The aim is to find the pressure at which the density of Cd2Cu2N (P4/mmm) reaches 8.3 g/cm³, to within 0.1 g/cm³. Calculations with r2SCAN in VASP are used for this. The choice of setting is confined to 0, 1.5, 3 and 6 GPa.

First run: 7.7 g/cm³ at 0 GPa.

With the result too low and given that pressure raises the density, the search moves to 3 GPa: 8.1 g/cm³.

Moving on in the same direction to 6 GPa gives 8.3 g/cm³.

This is within the tolerance, so the search ends.